The task is to find which of 14 crystals of space group P3m1 has a Fermi velocity of 8.19 ×10⁵ m/s, within 0.30 ×10⁵ m/s. The Fermi velocity is calculated for one candidate at a time with r2SCAN in GPAW. Earlier calculations give the mean nearest-neighbour distance of each candidate, listed in the table below.

```
candidate  mean nearest-neighbour distance (Å)
FeNiPt2                                  2.563
AlAuO2                                   1.892
CoCuAgIr                                 2.615
CoNiPt2                                  2.525
CoPtMo2                                  2.659
ZrHfCN                                   2.300
Si2GeC                                   2.044
AlCuO2                                   1.823
NbWMo                                    2.765
HfTaC                                    2.226
ZrWC                                     2.192
TaAlCN                                   1.992
AlCoAg                                   2.572
CuPdSnBi                                 2.691
```

The search is guided by a trend seen in earlier results for crystals of space group P3m1. Those with a larger mean nearest-neighbour distance mostly also have a higher Fermi velocity.

First up is FeNiPt2, with a result of 3.61 ×10⁵ m/s. The target lies above this result, so the search continues with NbWMo, which has a larger mean nearest-neighbour distance of 2.765 Å. It yields 8.00 ×10⁵ m/s. This crystal therefore meets the target of 8.19 ×10⁵ m/s, and the search is complete after two runs.